The task: find the share of W replaced by Nb that gives Ta3W5 (Pmmm) a density of 17.415 g/cm³, within 0.300 g/cm³. We use optB88-vdW in SIESTA. The available runs use 0, 20, 60, 80 and 100 %, and nothing lies in between.

We start at 100 % and obtain 11.536 g/cm³. The search starts at the end of the available range, but the value there is too low. As a result, every remaining candidate lies on one side, and 60 % comes next. It yields 14.068 g/cm³. A straight line through the last two runs reaches the target at about 7 %. The nearest available setting is 0 %, and it gives 18.052 g/cm³. Since the results at 0 % and 60 % bracket the target, we try 20 %, which lies between them, and obtain 16.687 g/cm³. Since 17.415 g/cm³ falls between the results of the adjacent settings 0 % and 20 %, and both lie outside the tolerance, no setting succeeds. The nearest is 0 % with 18.052 g/cm³. A linear estimate puts the target at roughly 9 %.